### Searching among crystals of three elements for a crystal with a prescribed bulk modulus

Which of 9 crystals of three elements has a bulk modulus of 49.56 GPa, to within 9.00 GPa? To answer this, the bulk modulus is calculated candidate by candidate with r2SCAN, using the unnamed code. The following table lists the mean nearest-neighbour distance of each candidate, as known from earlier calculations.

<table>
<tr><th>candidate</th><th>mean nearest-neighbour distance (Å)</th></tr>
<tr><td>AlRu2Si (P4/mmm)</td><td>2.5256</td></tr>
<tr><td>SiGeO4 (Cmmm)</td><td>1.8030</td></tr>
<tr><td>Mg3ZnO4 (P2/m)</td><td>2.1013</td></tr>
<tr><td>V6SnPb (Pm-3)</td><td>2.5227</td></tr>
<tr><td>NaHgP (P6_3mc)</td><td>2.6406</td></tr>
<tr><td>AsNO (I2_12_12_1)</td><td>1.7379</td></tr>
<tr><td>Hg6Se5S (P3m1)</td><td>2.6485</td></tr>
<tr><td>K4CdAs2 (R-3m)</td><td>2.9938</td></tr>
<tr><td>MnNi2Sn (Heusler)</td><td>2.6068</td></tr>
</table>

Since earlier results for crystals of three elements show a lower bulk modulus mostly accompanying a larger mean nearest-neighbour distance, this relation serves as a guide in the search. The first candidate is V6SnPb, for which the bulk modulus comes out as 170.97 GPa. Because the last result is too high, we move to K4CdAs2, whose mean nearest-neighbour distance of 2.9938 Å is larger. The calculation yields 16.13 GPa. This is too low, so the next candidate should have a smaller mean nearest-neighbour distance. We choose Hg6Se5S, whose mean nearest-neighbour distance is 2.6485 Å, and obtain 50.81 GPa. This crystal thus meets the target within the tolerance, which concludes the search after three runs.